Which biaxial strain in the (0001) plane gives CrFeCN (P3m1) the right mean nearest-neighbour distance

So, for CrFeCN (P3m1): which biaxial strain in the (0001) plane brings its mean nearest-neighbour distance to 1.8778 Å, to within 0.0020 Å? We'll work it out with PBE, using GPAW. Keep in mind that the choices are -2.4, -1.6, -0.8 and 0 %. We can't do a run at any other setting.

The first run, at 0 %, gives 1.9133 Å.

So far the result is too high. The physics helps here: stretching a crystal usually moves its atoms apart. Following that, we pick −0.8 %, which comes out at 1.8994 Å.

From a straight line through the last two runs, the target should be around −2.04 %. We run at −2.4 %, the nearest available setting, and get 1.8783 Å.

That's within the tolerance of the target, so we can stop here.

Here are all the runs from above, in the order we did them.

| strain (%) | mean nearest-neighbour distance (Å) |
|---|---|
| 0 | 1.9133 |
| −0.8 | 1.8994 |
| −2.4 | 1.8783 |